## Finding the share of O replaced by S that gives MgAl2O4 (Cmcm) a chosen maximum gap near the Fermi level

The task: find the share of O replaced by S at which MgAl2O4 (Cmcm) has a maximum gap near the Fermi level of 8.144 eV, to within 0.040 eV. We compute with DD-r2SCANH in the unnamed code. A relaxation with HSE06 provides the crystal structures used here. Only 0, 2.5, 4.17 and 6.25 % are available as settings for the runs.

The first run, at 0 %, gives 9.273 eV.

We start at the end of the available settings, and the value comes out too high. The remaining settings all lie on one side, so we take 4.17 % next and find 8.023 eV.

The runs at 0 % and 4.17 % bracket the target. We try 2.5 % in between and obtain 8.126 eV.

The result meets the target 8.144 eV within the tolerance, and we stop here after three runs.

Interpolation between the runs puts exactly 8.144 eV at about 2.46 %.